## Finding the pressure that gives Re (hcp) a chosen Debye temperature

What pressure gives Re (hcp) a Debye temperature of 406.4 K, within 0.6 K? PBEsol calculations in Quantum ESPRESSO provide the answer. Calculations are available only at 0, 2, 4 and 8 GPa.

The search starts at 0 GPa, which gives 403.1 K.

Too low at the end of the range: the first run leaves only one side to search. Running 4 GPa next gives 408.9 K.

Through the last two results, a straight line meets the target at about 2.3 GPa, so the next run is at 2 GPa. It gives 406.1 K.

The result is within the tolerance, and no further run is needed.